Finding the pressure that gives InP (wurtzite) the band gap we want

We want to find the pressure at which InP (wurtzite) has a band gap of 1.119 eV, give or take 0.008 eV. To get there, we run G0W0@PBE in ABINIT 10.8.3. The structures themselves were relaxed beforehand with PBE. The runs are limited to 0, 0.5, 1 and 1.5 GPa, with nothing in between.

At 0 GPa, the result is 1.065 eV. Here the first run already used the outermost setting and landed too low. With only one side left to try, we take 1 GPa, and the result is 1.171 eV.

A linear estimate based on the last two runs says about 0.51 GPa. The nearest setting we have is 0.5 GPa, giving 1.119 eV. That's within the tolerance of the target, so we can stop here.